**A search over the biaxial strain in the (001) plane for a desired band gap in SrCaTi2O6 (Amm2)**

This section seeks the biaxial strain in the (001) plane for which SrCaTi2O6 (Amm2) attains a band gap of 2.20 eV, allowing a deviation of 0.01 eV. The band gap is calculated with PBEsol using the unnamed plane-wave code. Runs were possible at -3, -2, -1 and 0 % only, and the discussion below is confined to these settings.

At 0 %, the initial calculation yields a value of 2.11 eV. With the initial run placed at the end of the range and its result lying below the target, every remaining candidate setting lies on a single side. Of these, -2 % is taken next, and it gives 2.16 eV. Drawing a straight line through the two most recent results, the target would be met at approximately -3.6 %. The calculation is therefore made at -3 %, the nearest available setting, and gives 2.20 eV. This is sufficiently close to the target value of 2.20 eV, and the search ends here.